The task is to find which of 10 crystals of the NiAs type that contain antimony has a density of states near the Fermi level of 0.43 states/eV per atom, within 0.01 states/eV per atom. We calculate the density of states near the Fermi level one candidate at a time with PBEsol in VASP 6.6.1.

Earlier calculations give the mean nearest-neighbour distance of each candidate, as listed below.

```
candidate	mean nearest-neighbour distance (Å)
FeSb	2.5339
YSb	3.0942
CoSb	2.5514
SbI	3.2989
GaSb	2.8644
SbTe	3.1339
MnSb	2.6737
CrSb	2.6915
PtSb	2.7484
AgSb	2.8203
```

Within crystals of the NiAs type that contain antimony, a larger mean nearest-neighbour distance mostly means a lower density of states near the Fermi level, as earlier results show. This trend steers the selection.

The search begins with PtSb. Its density of states near the Fermi level comes out at 0.45 states/eV per atom. The result exceeds the target. We move to a larger mean nearest-neighbour distance and take AgSb (2.8203 Å), which yields 0.43 states/eV per atom. This crystal fits the target of 0.43 states/eV per atom, and the search stops here.